### Finding the pressure that gives TiBiO3 (cubic perovskite) a set lattice parameter a

Question: at which pressure does the lattice parameter a of TiBiO3 (cubic perovskite) reach 3.916 Å, within 0.003 Å? Answered with r2SCAN calculations in VASP 6.6.1. The available settings are 0, 2, 4 and 8 GPa, and no runs can be made at other values.

First run at 0 GPa: 3.943 Å. The value so far is too high. Since pressure usually shortens the lattice parameters, the next setting is 2 GPa, which gives 3.930 Å.

On a straight line through the last two runs, the target falls at about 4.2 GPa. The run at 4 GPa, closest to that, gives 3.917 Å. This is within the tolerance, so the search ends.